For MgZn4O5 (Cm), we search for the share of Zn replaced by Cd that gives a band gap of 1.06 eV within 0.04 eV. The runs use PBEsol in VASP 6.6.1. Calculations are available only at 0, 25, 50 and 75 %.

The search begins at 25 %, with a result of 0.65 eV. The value lies below the target. A second run, at 0 %, gives 1.04 eV and shows the direction. The tolerance is met, and the search ends here.